## Finding the strain along [111] under uniaxial stress that gives CoSi (P2_13) the volume per atom we want

For CoSi (P2_13), we look for the strain along [111] under uniaxial stress that brings the volume per atom to 10.562 Å³, within 0.008 Å³. Each run uses PBEsol in SIESTA. The runs are limited to -1, 0, +1 and +2 %, and nothing in between.

We begin with 0 %, which gives 10.609 Å³. Right now we are too high. Here the physics helps: stretching a crystal usually gives it more volume. That points us to -1 %, which gives 10.562 Å³. This one lands close enough to 10.562 Å³, inside the tolerance, and the search ends.